**Searching among point defects in crystals that contain carbon for a wanted maximum gap near the Fermi level**

Among 16 point defects in crystals that contain carbon, I searched for the one whose maximum gap near the Fermi level is 0.53 eV, with a tolerance of 0.09 eV. I calculated the maximum gap near the Fermi level for each candidate in turn using r2SCAN in the unnamed code.

Earlier calculations give the distance to the site's neighbours for every candidate. I list them below.

```json
[
  {"candidate": "GeC", "crystal structure": "wurtzite", "defect": "P-doped, cell of 48 atoms", "mean distance to neighbours (Å)": 1.839},
  {"candidate": "CN", "crystal structure": "Pnnm", "defect": "Se-doped, cell of 64 atoms", "mean distance to neighbours (Å)": 1.919},
  {"candidate": "Si2CN4", "crystal structure": "Aea2", "defect": "Ge-doped, cell of 28 atoms", "mean distance to neighbours (Å)": 1.649},
  {"candidate": "CaCO3", "crystal structure": "R-3c", "defect": "F-doped, cell of 40 atoms", "mean distance to neighbours (Å)": 1.528},
  {"candidate": "ZnCN2", "crystal structure": "I-42d", "defect": "Hg-doped, cell of 48 atoms", "mean distance to neighbours (Å)": 2.269},
  {"candidate": "CuCSN", "crystal structure": "R3m", "defect": "12.5% Cd", "mean distance to neighbours (Å)": 2.226},
  {"candidate": "C", "crystal structure": "diamond", "defect": "6.25% N", "mean distance to neighbours (Å)": 1.609},
  {"candidate": "LaCO", "crystal structure": "C2/m", "defect": "P-doped, cell of 24 atoms", "mean distance to neighbours (Å)": 1.619},
  {"candidate": "Na2MgC2O6", "crystal structure": "R-3", "defect": "N-doped, cell of 44 atoms", "mean distance to neighbours (Å)": 1.307},
  {"candidate": "HfSiC2", "crystal structure": "P6_3mc", "defect": "Ga-doped, +0.8% biaxial strain in the (0001) plane, cell of 32 atoms", "mean distance to neighbours (Å)": 2.097},
  {"candidate": "SiC2N4", "crystal structure": "Pn-3m", "defect": "Ge-doped, cell of 56 atoms", "mean distance to neighbours (Å)": 1.622},
  {"candidate": "Al4SeC2S", "crystal structure": "I-4", "defect": "Sb-doped, cell of 64 atoms", "mean distance to neighbours (Å)": 2.581},
  {"candidate": "CdCN2", "crystal structure": "R-3m", "defect": "12.5% Ga", "mean distance to neighbours (Å)": 2.152},
  {"candidate": "SrC2", "crystal structure": "I4/mmm", "defect": "Ba-doped, cell of 24 atoms", "mean distance to neighbours (Å)": 3.016},
  {"candidate": "SiC", "crystal structure": "R3m", "defect": "14.3% Bi", "mean distance to neighbours (Å)": 2.426},
  {"candidate": "Al2CS", "crystal structure": "R3m", "defect": "N-doped, cell of 64 atoms", "mean distance to neighbours (Å)": 1.992}
]
```

Since earlier results for point defects in crystals that contain carbon show that a larger distance to the site's neighbours mostly means a smaller maximum gap near the Fermi level, I used the distance to the site's neighbours to decide where to look next.

For Ga-doped HfSiC2, the first candidate, I got a maximum gap near the Fermi level of 1.38 eV. The value was too high. I therefore picked SiC with 14.3% Bi, with a larger distance to the site's neighbours of 2.426 Å, and got 0.50 eV. I reached the target with SiC with 14.3% Bi at 0.50 eV, after two runs.